The task is to identify, among 11 crystals that contain manganese, a crystal whose maximum atomic spin moment equals 3.4 μB within 0.1 μB. Calculations are performed with LDA in SIESTA 5.4.2 for one candidate at a time. The following table lists the volume per atom of each candidate, as known from earlier calculations.

| candidate | volume per atom (Å³) |
|---|---|
| MnZn (CsCl type) | 12.028 |
| ScZrMnCo (P4mm) | 14.739 |
| Mn6AlSnC2 (P4/mmm) | 10.777 |
| Mn6GaSnC2 (P4/mmm) | 10.782 |
| Mn6InSnC2 (P4/mmm) | 11.188 |
| Mn2InAu (P4/mmm) | 15.486 |
| MnZnCdTe3 (Imm2) | 30.207 |
| CaMnO3 (Pnma) | 9.910 |
| MnAlRu2 (Heusler) | 12.610 |
| Li4Mn3NiO8 (R-3m) | 7.949 |
| MnAu2 (I4/mmm) | 15.632 |

Since earlier results for crystals that contain manganese show a larger maximum atomic spin moment mostly accompanying a larger volume per atom, this relation serves as a guide in the search.

1. We begin with MnZn, and the calculation gives 2.7 μB.
2. This is too low, so the next candidate should have a larger volume per atom. We choose MnAu2, whose volume per atom is 15.632 Å³, and obtain 3.7 μB.
3. The straight line through the last two results hits the target near 14.551 Å³ in volume per atom. Of the crystals left, ScZrMnCo is nearest, with 14.739 Å³. It comes out at 0.8 μB.
4. The result is below the target, so we continue with Mn2InAu, a candidate with a larger volume per atom (15.486 Å³), and obtain 3.3 μB.

That agrees with the target of 3.4 μB closely enough, so this is the crystal in question, and the search stops.